**Target lattice parameter c of AgBF5 (P4/n): determination of the share of F replaced by O**

Calculations with r2SCAN in the unnamed code determine the share of F replaced by O at which the lattice parameter c of AgBF5 (P4/n) comes to 3.990 Å, within 0.005 Å. The choice of setting is restricted to 0, 2.5, 5 and 10 %.

At 2.5 %, the first result is 4.012 Å. The result exceeds the target, and one run cannot show the way, so a run at 10 % follows. It yields 3.929 Å. By a straight line through the last two results, the target lies at about 4.5 %. Run at the nearest setting, 5 %: 3.991 Å. The result is within the tolerance, so the search stops here, after three runs.